## Search over pressure for a specified volume per atom of Cd2HgSeS2 (P3m1)

The question is at which pressure the volume per atom of Cd2HgSeS2 (P3m1) reaches 26.971 Å³, within 0.050 Å³. Calculations with PBE in Quantum ESPRESSO are used to answer it. Calculations could be carried out only at the following settings: 0, 0.5, 1, 1.5 and 2 GPa.

At 0 GPa, the result was 27.516 Å³.
The present result is too high, and because pressure lowers the volume per atom, the appropriate side of the range is clear. The next run, at 0.5 GPa, returned 27.244 Å³.
The last two results, joined by a straight line, indicate roughly 1.00 GPa. At 1 GPa, the closest setting, the result was 26.986 Å³.
The target is thus met within the tolerance, and the search concludes.

A complete record of the runs, arranged in the order in which they were performed, is given below.

| pressure (GPa) | volume per atom (Å³) |
|---|---|
| 0 | 27.516 |
| 0.5 | 27.244 |
| 1 | 26.986 |